Target: a volume per atom of 18.1 Å³, within 0.4 Å³. Candidates: 15 crystals that contain zirconium. Method: PET-OMat-S in UPET, one candidate per run.

The candidates and their known mean atomic masses:

```
candidate      structure  mean atomic mass (u)
LiZrNbAg            Pmm2                  74.7
ZrVC2               C2/m                  41.5
ZrMn2WO8            Amm2                  42.7
YZrPt4             F-43m                 160.1
ZrGeTe4           Cmc2_1                 112.4
ZrTaCoSi2          I-4m2                  77.5
ZrTi3Si2Ge2         Pmm2                  54.5
BaSrZrTiO6          Pmmm                  46.0
ZrV2MoSi4           Pmm2                  50.2
Zr8Al4CN3          P-3m1                  55.7
ZrHf2W3N6            P-6                  90.3
Zr2NiPd           P4/mmm                  86.9
ZrHf2Ti4NbSi8       Pmm2                  59.8
Zr2HfCrN4           C2/m                  58.6
Zr4Ge3Sn            P3m1                  87.7
```

Previous results on crystals that contain zirconium indicate that the volume per atom is mostly larger when the mean atomic mass is higher. This trend directs the search.

The calculation for ZrGeTe4 comes first and yields 31.5 Å³.

Too high. A crystal with a lower mean atomic mass is chosen, ZrVC2 (41.5 u), and gives 11.0 Å³.

By a linear estimate, the target corresponds to a mean atomic mass of about 66.1 u. Among the remaining crystals, ZrHf2Ti4NbSi8 at 59.8 u is closest. It gives 16.1 Å³.

The last two results define a straight line that reaches the target at a mean atomic mass of about 67.0 u. The next candidate, LiZrNbAg (74.7 u), gives 18.3 Å³.

The crystal meets the criterion, so no further candidate is needed. Total: four runs.